For Al2SeS (single layer), we vary the biaxial strain in its plane until the band gap matches 1.924 eV to within 0.010 eV, calculated with PBEsol in FLEUR MaX-R8.1. Before the calculations, each crystal structure was relaxed with PBE. No setting other than -2, -1, 0, +1 and +2 % can be sampled.

The search begins at -1 %, with a result of 2.002 eV. This is too high, and one run does not show which direction lowers it. A second run at 0 % gives 1.949 eV. Right direction, insufficient step: we continue to +2 % and obtain 1.838 eV. With the target bracketed by 0 % and +2 %, the next run is at +1 %. It yields 1.894 eV. Neither 0 % nor +1 %, which are neighbours in the set of available settings, reaches the target of 1.924 eV within the tolerance, although their results lie on opposite sides of it. 0 % gives the closest value, 1.949 eV. A linear estimate places the target at roughly +0.5 %.

The table below summarizes every run in chronological order.

| strain (%) | band gap (eV) |
|---|---|
| -1 | 2.002 |
| 0 | 1.949 |
| 2 | 1.838 |
| 1 | 1.894 |